At which share of Zr replaced by Hf does the lattice parameter b of ZrSi (Cmcm) come to 9.9072 Å, to within 0.0050 Å? Calculations with PET-OMat-S in UPET are used to find out. Runs are limited to 0, 12.5, 62.5, 87.5 and 100 %.

The first run, at 87.5 %, gives 9.8137 Å. The value is too low, and the direction of change is not yet known, so a second run is made at 62.5 %, giving 9.8434 Å. A straight line through the last two runs reaches the target at about 9 %. The nearest available setting is 12.5 %, which gives 9.8971 Å. A straight line through the last two points meets the target at about 3 %, so the next run is at 0 %, the nearest available setting. It gives 9.9086 Å. The target is reached at 0 % (9.9086 Å), after four runs.